**A target band gap sought within films that contain scandium**

The question addressed here is which of 13 films that contain scandium reaches a band gap of 3.176 eV, with a tolerance of 0.200 eV. It is answered by calculating the band gap with r2SCAN in VASP, candidate by candidate. Previous calculations give the following values of the mean nearest-neighbour distance for the candidates.

```
candidate	crystal structure	film	mean nearest-neighbour distance (Å)
ScInO3(0001)	R-3	19.1 Å	2.07
Sc2GeTe4(100)	I-4m2	8.7 Å	2.80
ScAlO3(11-20)	R-3	7.5 Å	1.88
ScTi2N3(010)	Immm	6.4 Å	2.10
ScAgGe(10-10)	P-62m	7.9 Å	2.68
Sc2CO(10-10)	R-3m	3.7 Å	2.09
ScOF(010)	P2_1/c	7.7 Å	2.01
YScInN3(110)	I4mm	7.0 Å	2.26
ScN(110)	zinc blende	5.1 Å	2.04
Sc2InNi2(100)	P4/mbm	10.6 Å	2.59
ScS(110)	rock salt	3.6 Å	2.45
Sc2HfGeO7(010)	Cm	4.4 Å	1.87
ScInAu2(110)	Heusler	9.5 Å	2.89
```

The search is guided by earlier results for films that contain scandium: in these, a larger mean nearest-neighbour distance is mostly accompanied by a smaller band gap. YScInN3(110) is taken as the starting candidate, and its band gap is found to be 1.191 eV. Too low. The search turns to Sc2HfGeO7(010), whose mean nearest-neighbour distance of 1.87 Å is smaller, and finds 3.822 eV. A straight line through the last two results puts the target at a mean nearest-neighbour distance of about 1.97 Å. Among the remaining candidates, ScOF(010) comes nearest, with 2.01 Å, and it gives 3.147 eV. With this result inside the tolerance, the crystal sought has been found after three runs.